Which of 14 crystals that contain tin has a minimum direct gap of 0.638 eV, within 0.100 eV? The minimum direct gap is calculated with RPBE in GPAW, one candidate at a time. All crystal structures had first been relaxed with PBE. Already available for all candidates is the mean atomic mass:

| candidate | mean atomic mass (u) |
|---|---|
| Si3SnO8 (P3) | 27.58 |
| Si2SnO6 (C2) | 30.10 |
| Ba2TiSnO6 (Fm-3m) | 53.72 |
| Ti3SnO8 (P3m1) | 32.53 |
| SnSe2 (I-42d) | 92.22 |
| Ba2ZrSnO6 (P4/mmm) | 58.06 |
| Si4Ge5Sn (Imm2) | 59.42 |
| TiSnPb2O6 (Amm2) | 67.70 |
| HfSi2SnO8 (P3) | 40.11 |
| Sn3N4 (P31c) | 58.88 |
| ZnSnO2 (Pm) | 54.02 |
| TiSi2SnO8 (P3) | 29.23 |
| PtSnSe (P2_13) | 130.92 |
| SnSeS (Imma) | 76.58 |

Guide for crystals that contain tin, from earlier results: a higher mean atomic mass mostly comes with a smaller minimum direct gap. Si2SnO6 is run first and yields 3.561 eV. The result exceeds the target, so the search moves to a higher mean atomic mass: SnSe2 (92.22 u) yields 1.510 eV. A straight line through the last two results puts the target at a mean atomic mass of about 118.63 u. Of those left, PtSnSe comes nearest (130.92 u) and gives 0.695 eV. This is the crystal the search was for, and no further candidate is checked.